Target density of Cu3Sn (P6_3/mmc): search over share of Sn replaced by Al

Runs with PET-OMat-S in UPET determine at which share of Sn replaced by Al the density of Cu3Sn (P6_3/mmc) comes to 8.5 g/cm³, within 0.1 g/cm³. No settings other than 0, 25, 50, 75 and 100 % are available for runs.

At 50 % the result is 8.1 g/cm³. This is too low, and one run does not show which way to go. A second run at 0 % gives 8.9 g/cm³.

A linear estimate through the last two results gives about 25 %. Nearest available is 25 %: 8.5 g/cm³. The result is within the tolerance, and the search stops.